The task is to find, among 13 crystals that contain zinc, a crystal whose effective electron mass is 0.323 mₑ to within 0.010 mₑ. I run PBE calculations in VASP for one candidate after another. The following table lists the band gap for every candidate, as known from earlier calculations.

```json
[
  {"candidate": "MgZn3Cd2Hg2Se8 (Cm)", "band gap (eV)": 0.42},
  {"candidate": "Sr4MgZnB4O12 (C2/m)", "band gap (eV)": 4.10},
  {"candidate": "ZnCdPb6Se8 (P2/m)", "band gap (eV)": 0.48},
  {"candidate": "ZnCd2TeSe2 (P3m1)", "band gap (eV)": 0.48},
  {"candidate": "ZnO (zinc blende)", "band gap (eV)": 0.63},
  {"candidate": "Mg4ZnO5 (I4/m)", "band gap (eV)": 3.12},
  {"candidate": "Zn2BeCdTe2Se2 (Cmm2)", "band gap (eV)": 1.12},
  {"candidate": "Zn3AlInO6 (R3m)", "band gap (eV)": 1.28},
  {"candidate": "ZnAl4CdO8 (C2/m)", "band gap (eV)": 2.42},
  {"candidate": "Zn5Te4S (R3m)", "band gap (eV)": 0.49},
  {"candidate": "MgZn4GeO6 (P3m1)", "band gap (eV)": 0.56},
  {"candidate": "Zn4TeSe3 (P-43m)", "band gap (eV)": 0.94},
  {"candidate": "Zn5Te2Se2S (Cm)", "band gap (eV)": 0.89}
]
```

For crystals that contain zinc, earlier results suggest that the effective electron mass is mostly larger where the band gap is larger. I let this guide the search.

I begin the search with MgZn4GeO6 and obtain an effective electron mass of 0.234 mₑ.

The result lies below the target. Next I take Zn2BeCdTe2Se2, with a larger band gap of 1.12 eV, and obtain 0.115 mₑ.

For Zn2BeCdTe2Se2 the result went against the rule of thumb and away from the target. This tells me that more than the band gap matters, and I go on with the search. To bring the value up, I go to a crystal with a larger band gap: ZnAl4CdO8 (2.42 eV). It gives 0.302 mₑ.

The value falls short of the target, so I move to Mg4ZnO5, whose band gap of 3.12 eV is larger. The calculation gives 0.319 mₑ.

So this is the crystal the search was after, and I stop here.